The question here is at which strain along [010] under uniaxial stress the transverse strain of Sc2GeTe3Se (Imm2) reaches -0.115 %, within 0.020 %. We answer it with calculations using PBE in CP2K. Keep in mind that runs exist for -1.6, -0.8, +0.8 and +1.6 % only.

The search begins with a run at -0.8 %. The result is 0.064 %. Given that the value is too high and that a crystal that is stretched in one direction usually shrinks across it, the appropriate next setting is +0.8 %. It yields -0.077 %. Drawing a straight line through the last two results, we expect the target at about +1.23 %. The run at +1.6 %, the nearest setting we can use, gives -0.173 %. For the settings available, -0.115 % cannot be hit. It lies between the results of the neighbouring settings +0.8 % and +1.6 %, and neither is within the tolerance. The nearest result is -0.077 %, from +0.8 %. Drawing a straight line between the two gives about +1.12 % for the target.